The target is a volume per atom of 20.0 Å³ for W3MoSe8 (P-6m2), within 0.1 Å³. I varied the pressure and calculated each setting with MACE-MPA-0+D3(BJ) in MACE. The settings available to me are 0, 2, 4 and 8 GPa, and nothing in between.

I started at 0 GPa. That gives 20.5 Å³. Right now the value is too high. Since pressure lowers the volume per atom, I moved to 2 GPa. The value there is 19.9 Å³. That is close enough to the target of 20.0 Å³, and I stopped there.